Calculations with PET-OMat-S in UPET 0.3.1 are used to find which of 14 crystals that contain cadmium has a mean nearest-neighbour distance of 2.590 Å to within 0.040 Å, treating one candidate at a time.

The following table lists the candidates with their previously known mean atomic mass.

```
candidate           mean atomic mass (u)
ZnCdW2Se8 (P2)                      98.1
Ga2Cd3Pt3 (Pm)                     132.7
MgCd5SeS5 (P31m)                    68.8
CdSnSeS (R3m)                       85.5
LuCd2Pt (P4/mmm)                   148.7
CdCu3O4 (Cm)                        45.9
Cd2BiCl (P-6m2)                    117.3
Zn4CdTe5 (Cm)                      101.2
SrMg2CdH8 (P-3m1)                   21.4
Al4CdPt (R-3m)                      69.2
BeCdSeS (Cm)                        58.1
Cd3CoCu3Ag (P4mm)                   86.8
Cd2Pb2Te3Se (Pmmm)                 137.6
BeCdSi2P4 (I-4)                     37.7
```

In earlier results for crystals that contain cadmium, the mean nearest-neighbour distances and mean atomic masses mostly rise together: a higher mean atomic mass goes with a larger mean nearest-neighbour distance. The search draws on this.

1. The first calculation concerns Cd2Pb2Te3Se. Its mean nearest-neighbour distance comes out at 3.084 Å.
2. This is above the target, so a crystal with a lower mean atomic mass is taken next. The choice is CdSnSeS, whose mean atomic mass is 85.5 u, and it gives 2.842 Å.
3. A linear estimate through the last two points indicates a mean atomic mass of about 31.2 u for the target. The remaining candidate nearest to this is BeCdSi2P4, at 37.7 u, which gives 2.277 Å.
4. On a linear estimate from the last two results, the target corresponds to a mean atomic mass of about 64.2 u. The nearest remaining candidate is MgCd5SeS5, with 68.8 u. It gives 2.540 Å.
5. The straight line defined by the two most recent results reaches the target at a mean atomic mass near 74.7 u. Accordingly, Al4CdPt is calculated next, its mean atomic mass of 69.2 u being the closest among those left. The result is 2.564 Å.

With this result inside the tolerance, the search identifies this crystal as the one sought.